Question for this entry: at which biaxial strain in the (001) plane does the volume per atom of Sc2AlGaInN5 (Cm) come to 11.20 Å³ (within 0.03 Å³)? I answer it with PBE runs in the unnamed code. The settings open to me are -1.5, 0, +1.5 and +3 %, and nothing else.

At 0 % the result is 10.99 Å³.

So far the result is too low. I know that stretching a crystal usually gives it more volume, so the next setting to try was +3 %. It gave 11.38 Å³.

Drawing a straight line through the last two points puts the target near +1.6 %. At +1.5 %, the nearest available, the result is 11.18 Å³.

That matches 11.20 Å³ within tolerance. Done.

I list every run so far below, in the order in which it was made.

```
strain (%)  volume per atom (Å³)
0                          10.99
3                          11.38
1.5                        11.18
```